Target: a lattice parameter c of 4.5627 Å (tolerance 0.0200 Å) for Mg2Zn3O5 (Imm2), adjusted through the share of Zn replaced by Cd. Method: r2SCAN, VASP. Within this data set, the setting takes the values 0, 33.3, 66.7 and 100 % only.

The initial calculation at 66.7 % yields 4.7970 Å. As the value is above the target and its dependence on the setting is not yet known, a further run was made at 0 %, yielding 4.5248 Å.

The target is bracketed by the runs at 0 % and 66.7 %. A run at 33.3 %, between them, yields 4.6293 Å. Between the adjacent settings 0 % and 33.3 % the result passes the target of 4.5627 Å, but at neither setting is it within the tolerance. The best available setting is 0 % (4.5248 Å). Interpolating linearly gives approximately 12 %.